Calculations at the r2SCAN+SOC level in the unnamed code are used here to find, one by one, which of 9 crystals that contain tantalum has a volume per atom of 12.5 Å³, within 0.2 Å³.

Below, each candidate is listed with its known mean atomic mass.

```
candidate	mean atomic mass (u)
Zr3Ta5N8 (Amm2)	80.65
Ta2N (P-31m)	125.30
TaMoSi2Ge2 (I4_1md)	79.72
TaMoN (P4/nmm)	96.97
Ta5Nb (R-3m)	166.28
TaW2Ge6 (C222)	109.38
HfTaSi (Fmmm)	129.17
TiTaC2 (P-6m2)	63.21
Ta3SiGe4 (P-43m)	107.68
```

Guiding the choice is a rule from earlier results for crystals that contain tantalum: a higher mean atomic mass mostly comes with a larger volume per atom.

The search begins with HfTaSi, which gives 17.0 Å³.

Too high. Next is TaMoN, whose mean atomic mass of 96.97 u is lower, with a result of 12.3 Å³.

The search is complete after two runs, since this crystal meets the target.